## Finding the strain along [010] under uniaxial stress that gives TaNbO5 (Pmn2_1) a chosen mean nearest-neighbour distance

The task is to find the strain along [010] under uniaxial stress at which TaNbO5 (Pmn2_1) has a mean nearest-neighbour distance of 1.878 Å, to within 0.001 Å. The calculations use LDA in VASP 6.6.1. Only the following settings are available for runs: -1, -0.5, 0, +0.5 and +1 %.

A first calculation at +0.5 % yields 1.882 Å.

This is too high, and one run cannot tell us which way to go. A second run at -0.5 % gives 1.891 Å.

Drawing a straight line through the last two results, we expect the target near +0.94 %. We run at +1 %, the closest setting available, and obtain 1.878 Å.

Since this is within the tolerance, the search is finished after three runs.